# Matching a target onset of strong absorption among crystals of four elements

To find which of 14 crystals of four elements came to an onset of strong absorption of 6.0 eV, within 0.1 eV, candidates were calculated singly in VASP with r2SCAN.

Earlier calculations had given the band gap for each candidate, listed in the table below.

```
candidate          band gap (eV)
Ga2TeSeS (Cc)              2.236
In4Cu4SeS7 (Imm2)          0.288
ScInC3N6 (Cm)              1.847
La2ScAlO6 (R-3)            4.919
Sc2In2N3F3 (C2)            2.139
Sc2In2P3F3 (C2)            0.729
La2AlGaO6 (R-3)            4.769
ScAg2AsS4 (P2/m)           0.404
CuBSeS (P-4)               1.841
Ba2BiSbO6 (R-3)            2.302
Mg5HgSe2S4 (P3m1)          1.653
La2AlInO6 (R-3)            4.904
MgAg2GeSe4 (I-4)           0.969
BaHfP2O8 (P-3m1)           5.139
```

Among crystals of four elements, a larger band gap had mostly gone with a higher onset of strong absorption in earlier results. The choice was guided by this.

The search began with La2AlInO6, which gave 5.3 eV.

The result was too low, so a crystal with a larger band gap was taken next: BaHfP2O8, whose band gap is 5.139 eV. It gave 6.0 eV.

This crystal matched the target of 6.0 eV, and the search was ended after two runs.